Find, with PBE in Quantum ESPRESSO 7.5, the biaxial strain in the (100) plane that gives Sr2ZrRuO6 (I4/m) a density of 5.92 g/cm³ within 0.01 g/cm³. Only the settings -2.4, -1.6, -0.8 and 0 % are available for runs.

First, at −0.8 %, the result is 5.86 g/cm³. The current value is too low. As stretching a crystal usually lowers its density, −2.4 % is the setting to try next. It gives 5.97 g/cm³. The last two runs, joined by a straight line, point to about −1.67 %. At −1.6 %, the closest available, the result is 5.91 g/cm³. The result is close enough to 5.92 g/cm³, so the search is complete after three runs.

In order, the runs were as follows.

| strain (%) | density (g/cm³) |
|---|---|
| −0.8 | 5.86 |
| −2.4 | 5.97 |
| −1.6 | 5.91 |